We look among 11 crystals that contain antimony for one whose Young's modulus is 76 GPa, to within 4 GPa. Each candidate is calculated separately with MACE-MPA-0 in MACE.

Known volumes per atom of the candidates, from earlier calculations:

| candidate | structure | volume per atom (Å³) |
|---|---|---|
| Mg2Sb3AsO12 | Cmm2 | 11.135 |
| AlGa2In3Sb6 | P31m | 32.908 |
| Ga5In3SbAsP6 | Cm | 24.398 |
| La3Sb2S | P-3m1 | 31.702 |
| Ga5Sb2As2P | Cm | 25.303 |
| In6SbAs5 | P3m1 | 30.781 |
| Ga5SbAs2P2 | R3m | 23.637 |
| AlIn2TlSbAs3 | Cm | 29.874 |
| Li2BiSbO6 | P4/m | 12.453 |
| AlGa2Sb3 | Imm2 | 29.815 |
| GaIn3Sb4 | P-43m | 34.424 |

Earlier results on crystals that contain antimony link the two properties. Where the volume per atom is larger, the Young's modulus is mostly lower, and this guides which candidate to try.

The first run, for AlIn2TlSbAs3, gives 50 GPa. Too low. So next a crystal with a smaller volume per atom: Ga5Sb2As2P, whose volume per atom is 25.303 Å³. It gives 77 GPa. That settles it. This crystal is the one looked for.